We ask what pressure brings the density of Ag (hcp) to 10.749 g/cm³, allowing a deviation of 0.020 g/cm³. The answer is sought through calculations with PBEsol in the unnamed code. At our disposal are runs at the settings 0, 1.5, 3 and 4.5 GPa and at no others, and it is within this set that the answer has to be found.

The first run, at 3 GPa, gives 11.003 g/cm³. It is known that pressure raises the density. With the current value too high, this fixes the side on which the search must continue, and the run with 0 GPa returned 10.744 g/cm³. That is close enough to 10.749 g/cm³, so no further run is needed.